Films with (11-20) faces: locating a crystal with a prescribed surface energy

From 12 films with (11-20) faces, a crystal with a surface energy of 0.881 J/m², within 0.100 J/m², was sought. Each candidate was calculated individually with r2SCAN in the unnamed code. Values of the mean nearest-neighbour distance from earlier calculations are given for all candidates in the table that follows.

| candidate | crystal structure | film | mean nearest-neighbour distance (Å) |
|---|---|---|---|
| Ge2Sn3C(11-20) | P3m1 | 6.1 Å | 2.38 |
| Ga2BiSb(11-20) | R3m | 9.0 Å | 2.67 |
| NbN(11-20) | NiAs type | 6.0 Å | 2.07 |
| ZnBe3Te2S2(11-20) | R3m | 5.8 Å | 2.20 |
| MoSiC2(11-20) | P3m1 | 4.6 Å | 1.86 |
| ZnMoN2(11-20) | P6_3/mmc | 7.2 Å | 1.92 |
| SnPbTeS(11-20) | R3m | 11.0 Å | 2.74 |
| MoN(11-20) | WC type | 7.1 Å | 2.12 |
| CdHgTeS(11-20) | R3m | 8.7 Å | 2.56 |
| Li2TaSbO6(11-20) | R-3 | 5.2 Å | 1.90 |
| Ti2GaC(11-20) | P6_3/mmc | 7.6 Å | 2.21 |
| NaLiCl2(11-20) | R-3m | 7.5 Å | 2.45 |

Earlier results for films with (11-20) faces showed that those with a larger mean nearest-neighbour distance mostly had a lower surface energy. This guided the choice of candidates.

Starting with NaLiCl2(11-20), we obtained 0.331 J/m². Since the value fell short of the target, the next candidate had a smaller mean nearest-neighbour distance. This was Ti2GaC(11-20) (2.21 Å), which gave 2.522 J/m². According to a linear estimate, the target corresponded to a mean nearest-neighbour distance of about 2.39 Å. The next candidate was Ge2Sn3C(11-20) (2.38 Å), which gave 0.472 J/m². No further candidate was calculated. Taken together, the results and the search rule indicated mean nearest-neighbour distance between 2.21 Å and 2.38 Å for the wanted crystal, yet no untried candidate had a value there. Of all the results, that of Ge2Sn3C(11-20) came closest, with 0.472 J/m².